For C (diamond), we look for the biaxial strain in the (001) plane that brings the basal-plane lattice thermal conductivity at 300 K to 2394.3 W/(m K), within 30.0 W/(m K). The runs are done with PET-MAD-S 1.6 in UPET 0.3.1. Runs can only be done at -2, -1, +1 and +2 %. Nothing in between is available.

The first run, at +1 %, gives 2077.0 W/(m K). Too low so far, and one run alone gives no direction. At +2 %, the second run yields 1936.9 W/(m K).

A straight line through the last two runs reaches the target at about -1.3 %. The nearest available setting is -1 %, which gives 2375.5 W/(m K). This meets the target: at -1 %, the value is 2375.5 W/(m K).